Search over strain along [110] under uniaxial stress for Ti2Nb2Co5Ni (P4/mmm). Goal: uniaxial stress 2.0 GPa ± 0.2 GPa. Each run uses SevenNet-0 in SevenNet 0.13.0. Runs are available only at -1.5, -0.75, +0.75 and +1.5 %.

The search begins at -1.5 %, with a result of -1.0 GPa. More stretching needs more tensile stress. With the value too low, the next run uses -0.75 % and gives -0.6 GPa. The step was in the right direction but too small. At +0.75 %, further along, the result is 0.9 GPa. The last two runs, joined by a straight line, put the target near +1.85 %. The run at +1.5 %, the closest setting available, gives 2.0 GPa. The target is 2.0 GPa, and this result is within tolerance. The search ends after four runs.

Complete run log, in sequence:

| strain (%) | uniaxial stress (GPa) |
|---|---|
| -1.5 | -1.0 |
| -0.75 | -0.6 |
| 0.75 | 0.9 |
| 1.5 | 2.0 |